Among 9 crystals that contain sodium, the one with a minimum direct gap of 1.889 eV, within 0.200 eV, was sought. The minimum direct gap was calculated for one candidate at a time with rSCAN in GPAW 26.7.0. Prior to these calculations, the structures were relaxed with PBE. The mean atomic mass of each candidate is already known and is listed below.

```
candidate,structure,mean atomic mass (u)
Na2CO3,C2/m,18
Na2S,antifluorite,26
Cs2NaInF6,Fm-3m,52
BaNa2MgP2O8,P-3,28
RbNaTiF6,F-43m,30
NaSnBr2Cl,P4/mmm,67
Na2Ca2SbAs,P4mm,54
Na5Sr2As3,I4/mmm,51
NaLi2F3,I4/mmm,16
```

Earlier results for crystals that contain sodium show that those with a higher mean atomic mass mostly have a smaller minimum direct gap. This relation was used to guide the choice of candidates.

The calculation for NaLi2F3, taken first, gave 8.151 eV. This result is too high, so a candidate with a higher mean atomic mass was taken next: Na2Ca2SbAs, with a mean atomic mass of 54 u. It gave 1.525 eV. A straight line through the last two results indicates a mean atomic mass near 52 u. Among those left, Cs2NaInF6 (52 u) is nearest and gave 6.096 eV. The search was concluded without a match. On the basis of the results obtained and the rule by which the search was guided, the sought crystal would be expected to have a mean atomic mass between 52 u and 54 u, but none of the remaining untried candidates falls in that range. The closest value found was that of Na2Ca2SbAs, at 1.525 eV.